Target: a mean nearest-neighbour distance of 2.407 Å (within 0.003 Å) for Si5Sn (I-4m2). The biaxial strain in the (001) plane is varied and each setting is calculated with LAK in VASP 6.6.1. The answer is limited to the computed settings, which are -3, -1.5, 0, +1.5 and +3 %.

First run: 0 %, giving 2.424 Å. The value so far is too high. Since stretching a crystal usually moves its atoms apart, the next run uses −1.5 %, which gives 2.407 Å. The setting −1.5 % meets the target, giving 2.407 Å.